### Reaching a wanted maximum zone-centre phonon frequency without LO shift in BiFeO3 (R3c) by adjusting the biaxial strain in the (10-10) plane

For BiFeO3 (R3c), we look for the biaxial strain in the (10-10) plane that brings the maximum zone-centre phonon frequency without LO shift to 572 cm⁻¹, allowing a deviation of 1 cm⁻¹, and we do so by running PBEsol calculations in the unnamed code. Here the choice is limited: a run can be performed at -2, -1, 0, +1 and +2 %, and at no other setting.

At 0 %, the first calculation gives a value of 563 cm⁻¹. We are below the target and need a second point to see which way to go. At -1 % the calculation gives 567 cm⁻¹. The straight line through the two most recent runs crosses the target at about -2.2 %. Taking the closest available setting, -2 %, we find 572 cm⁻¹. The result therefore lies close enough to the target of 572 cm⁻¹, and we stop after three runs.

The table below collects all of the runs just described, listed in the order in which they were carried out.

```
strain (%),"max. phonon at Γ, no LO shift (cm⁻¹)"
0,563
-1,567
-2,572
```